To find the share of Se replaced by Te at which Zn5Se2S3 (C2) has a lattice parameter a of 12.692 Å (within 0.020 Å), I ran a series of Stillinger-Weber calculations in LAMMPS 22 Jul 2025. Runs are possible at 0, 25, 50, 75 and 100 % and at no other settings.

At 100 %, the calculation gives 12.776 Å. An extreme setting was used first, and the value it produced is too high. The remaining options are all on one side, so the next run is at 75 %, with the result 12.679 Å.

That is close enough to the target of 12.692 Å, and the search concludes after two runs. Exactly 12.692 Å would be expected at about 78.4 %, by interpolation between the runs.